The target is a bulk modulus of 162 GPa, within 4 GPa, among 10 crystals of space group P4/nmm. We evaluate the candidates singly with PET-OMat-S in UPET.

From earlier calculations, the volume per atom of each candidate is known:

<table>
<tr><th>candidate</th><th>volume per atom (Å³)</th></tr>
<tr><td>TiCuW</td><td>14.8</td></tr>
<tr><td>ZrCuSn2</td><td>20.4</td></tr>
<tr><td>ScHfSn</td><td>23.4</td></tr>
<tr><td>KNaTe</td><td>35.9</td></tr>
<tr><td>ThBiTe</td><td>31.5</td></tr>
<tr><td>NiRuSi4</td><td>14.3</td></tr>
<tr><td>ZrInCuBi</td><td>21.3</td></tr>
<tr><td>ScTiSi</td><td>18.2</td></tr>
<tr><td>MoO3</td><td>14.6</td></tr>
<tr><td>NiPd2IrGe2</td><td>15.0</td></tr>
</table>

Among crystals of space group P4/nmm, a larger volume per atom mostly goes with a lower bulk modulus, according to earlier results. The search uses this to pick the next candidate.

We begin with ScHfSn, which gives 77 GPa. The value falls short, so we move to NiRuSi4, with a smaller volume per atom of 14.3 Å³. It returns 161 GPa. With this result the search finds its crystal and stops after two runs.